Tuning the density of Si3GeO8 (Immm) by strain along [010] under uniaxial stress

The aim here is to find the strain along [010] under uniaxial stress at which Si3GeO8 (Immm) has a density of 4.823 g/cm³, to within 0.008 g/cm³. The runs were done with PET-OMat-S in UPET 0.3.1. Calculations are available only at the following settings: -4.5, -3, -1.5 and 0 %.

The first run, at 0 %, gives 4.660 g/cm³. The value so far is too low. Since stretching a crystal usually lowers its density, the next setting to try is -3 %, which gives 4.769 g/cm³.

From the last two runs, a linear estimate places the target at about -4.5 %. At -4.5 %, the closest available setting, the result is 4.823 g/cm³. That is close enough to the target of 4.823 g/cm³, and the search ends.

All runs mentioned so far are collected in the following table, in the order they were carried out.

| strain (%) | density (g/cm³) |
|---|---|
| 0 | 4.660 |
| -3 | 4.769 |
| -4.5 | 4.823 |